Which of 9 crystals that contain tin has a density of 7.207 g/cm³, within 0.070 g/cm³? Candidates are calculated one at a time with PBE in VASP. Candidates and their known mean atomic mass:

| candidate | structure | mean atomic mass (u) |
|---|---|---|
| ZnSn4N | P-6m2 | 92 |
| MgSn3S6 | P-31m | 57 |
| Ti2SnTe3 | P-4m2 | 100 |
| CdSn2 | I4/mmm | 117 |
| Zn2SnN | P6/mmm | 66 |
| Sn2O | CdI2 type | 84 |
| Sn4Se | Fd-3m | 111 |
| Sn2O | Pn-3m | 84 |
| Ru4Sn | Pm-3m | 105 |

Within crystals that contain tin, candidates with a higher mean atomic mass have mostly shown a higher density in earlier results, which directs the selection. First, Sn4Se is calculated. Its density is 5.775 g/cm³. Too low. A candidate with a higher mean atomic mass is next, CdSn2 (117 u), which gives 7.209 g/cm³. With this crystal the target 7.207 g/cm³ is met, and the search ends after two runs.